Among 10 crystals of three elements, we look for one whose formation energy equals −1.2225 eV/atom to within 0.0500 eV/atom. The formation energy is calculated with AM05 in SIESTA, one candidate after another.

To steer the search we use the mean atomic mass, which is already known for every candidate, as shown in the table below.

| candidate | structure | mean atomic mass (u) |
|---|---|---|
| LaNi2Ge2 | I4/mmm | 80.3 |
| GaAu5P | P4/mmm | 155.1 |
| CuScO2 | P4/mmm | 35.1 |
| Ni2AgRh | P3m1 | 82.0 |
| GaIn10Ge | C2 | 107.5 |
| CuAg2Sn | I-4m2 | 99.5 |
| WMo3N4 | P6_3mc | 66.0 |
| MgTiS3 | P1 | 33.7 |
| AlIn3Pt2 | Cmmm | 126.9 |
| InAlN2 | P3m1 | 42.5 |

Among crystals of three elements, a higher mean atomic mass has mostly gone together with a higher formation energy in earlier results. We use this trend to decide which candidate to try next.

We start with WMo3N4, whose formation energy comes out as −0.6866 eV/atom.

As the last result is too high, we pick MgTiS3, whose mean atomic mass of 33.7 u is lower, and find −1.2315 eV/atom.

With this result inside the tolerance, we have found the crystal we were looking for.